To see where the change in volume per atom of Ni2Ge (P6_3/mmc) comes to −3.10 % within 0.10 %, I varied the pressure and calculated each case with MACE-MPA-0 in MACE. The settings available to me are 1.5, 3, 4.5 and 6 GPa, and nothing in between.

The first calculation was at 4.5 GPa. It came out at −2.41 %. That is too high, and from one run I couldn't tell which way to go, so I tried 3 GPa next. It gave −1.66 %. Following a straight line through the last two results, I expected the target near 5.9 GPa. So I tried 6 GPa, the nearest setting, and got −3.13 %. Close enough to the target, so I stopped here.

Listed in the order I made them, these are all the runs mentioned above.

| pressure (GPa) | change in volume (%) |
|---|---|
| 4.5 | −2.41 |
| 3 | −1.66 |
| 6 | −3.13 |